For TaNbV2Si4 (Pmmm), the aim is a lattice parameter a of 3.3307 Å within 0.0040 Å, reached by varying the pressure. The runs use PBEsol in VASP. Calculations are available only at the settings 0, 4, 8 and 12 GPa.

At 0 GPa, the initial run gives 3.3800 Å. It is known that pressure usually shortens the lattice parameters. As the result so far is too high, the search moves to 4 GPa, where the value is 3.3587 Å. By a linear estimate through the last two points, the target lies at about 9.3 GPa. The next run therefore uses 8 GPa and gives 3.3392 Å. Because the previous step fell short, the setting is advanced to 12 GPa. The result is 3.3205 Å. No available setting meets the target within the tolerance. The target of 3.3307 Å lies between the results for the neighbouring settings 8 GPa and 12 GPa, but neither result is close enough. The nearest is 8 GPa, with 3.3392 Å, and a linear interpolation between the two reaches the target at about 9.8 GPa.